Target maximum zone-centre phonon frequency without LO shift for BaSnO3 (cubic perovskite): search over shear strain between [001] and [110]

The question for BaSnO3 (cubic perovskite) is which shear strain between [001] and [110] gives a maximum zone-centre phonon frequency without LO shift of 676.6 cm⁻¹ within 0.8 cm⁻¹. Runs with rigid-ion Morse in LAMMPS 22 Jul 2025 settle it. We can run the calculation at 0, +1.2, +2.4 and +3.6 %, but not at any other setting.

The search begins at +1.2 %, which gives 671.2 cm⁻¹. The first value is too low, and one point gives no direction. The run at +2.4 % returns 676.5 cm⁻¹. That meets the target of 676.6 cm⁻¹ within the tolerance. The search ends after two runs.